For ScAlIn2N4 (Pm), the share of N replaced by O is sought at which the maximum gap near the Fermi level equals 0.663 eV within 0.030 eV. All runs use PBEsol in Quantum ESPRESSO 7.5. Of all possible settings, only 0, 6.25, 12.5 and 25 % are covered by calculations.

A first calculation at 6.25 % returns 0.837 eV. Too high, and with only one point the trend is unknown. A run at 25 % gives 0.383 eV. Drawing a straight line through the two latest results puts the target near 13.4 %. At 12.5 %, the nearest setting, the result is 0.662 eV. That result meets the target of 0.663 eV within the tolerance, so no further runs are needed.